Among crystals that contain carbon: a crystal with a specified degree of spin polarisation near the Fermi level

This brief searches 8 crystals that contain carbon for a degree of spin polarisation near the Fermi level of 41 % within 2 %. Candidates are calculated one by one with WC in GPAW 26.7.0. Each structure had first been relaxed with PBEsol. Known values of mean atomic mass for all candidates are as follows.

\begin{tabular}{lrr}
\hline
candidate & structure & mean atomic mass (u) \\
\hline
Mn3In2Re3C2 & P-4m2 & 97.71 \\
Mn6InSnC2 & P4/mmm & 58.72 \\
NbCrSiC & R3m & 46.25 \\
Mn3In2Re3C2 & Pmmm & 97.71 \\
Mn3In2Re3C2 & P4mm & 97.71 \\
Co4BC & I422 & 43.09 \\
Ta2CrC3 & P-3m1 & 74.99 \\
Mn6GaSnC2 & P4/mmm & 54.21 \\
\hline
\end{tabular}

Earlier results suggest that, within crystals that contain carbon, the degree of spin polarisation near the Fermi level is mostly lower where the mean atomic mass is higher. This informs the next choice. A first calculation, for Co4BC, gives 51 %. That is too high. The next candidate has a higher mean atomic mass: Mn6GaSnC2 (54.21 u), which gives 42 %. The result is close enough to the target, and the search among crystals stops here.